This search aimed to find, among 9 crystals that contain sulfur, one whose effective electron mass came within 0.009 mₑ of 0.249 mₑ. Each candidate was calculated in turn with HISS using the unnamed plane-wave code. The crystal structures had been relaxed with HSE06 before these calculations were made. The band gap of each candidate was already known from earlier calculations and is listed below.

| candidate | band gap (eV) |
|---|---|
| CdHg2Se2S (Cmc2_1) | 1.0 |
| GaAg2BS4 (I-4) | 3.4 |
| Ag2GeTeS2 (Imm2) | 1.4 |
| Zn2Cd2SeS3 (R3m) | 2.6 |
| AlAgHg2S4 (I-42m) | 2.0 |
| SiS2 (C222_1) | 4.2 |
| Cd3Hg2SeS4 (I-4m2) | 1.4 |
| BeAg2SnS4 (I-4) | 2.7 |
| ZnAlPS (R3m) | 3.4 |

Among crystals that contain sulfur, earlier results had shown that a larger band gap was mostly accompanied by a larger effective electron mass. I used this to choose the next candidate. For the first candidate, Zn2Cd2SeS3, the calculation gave an effective electron mass of 0.182 mₑ. The result was too low. A candidate with a larger band gap was therefore chosen, BeAg2SnS4 at 2.7 eV, and it gave 0.247 mₑ. It was thus the crystal the search had aimed at, and no further candidates were examined.